I searched for the pressure at which the change in volume per atom of TiSnS4 (P3m1) is −3.3 %, give or take 0.2 %, using PBE+D3(BJ) in VASP 6.6.1. Runs are possible at 0.5, 1, 1.5 and 2 GPa and at no setting in between.

The first run, at 1.5 GPa, gave −3.7 %. The value was below the target, so I added a run at 0.5 GPa to see the direction. That gave −1.4 %.

With the target between the values at 0.5 GPa and 1.5 GPa, the next setting was 1 GPa, which gave −2.7 %. Neither of the adjacent settings 1 GPa and 1.5 GPa gets within the tolerance, although −3.3 % lies between what they give. The best of them is 1.5 GPa, with −3.7 %. By linear interpolation the target would be reached at about 1.30 GPa, which is not one of the available settings.

In case it helps, the table below has each of these runs, in the order they were made.

```
pressure (GPa)  change in volume (%)
1.5                             −3.7
0.5                             −1.4
1                               −2.7
```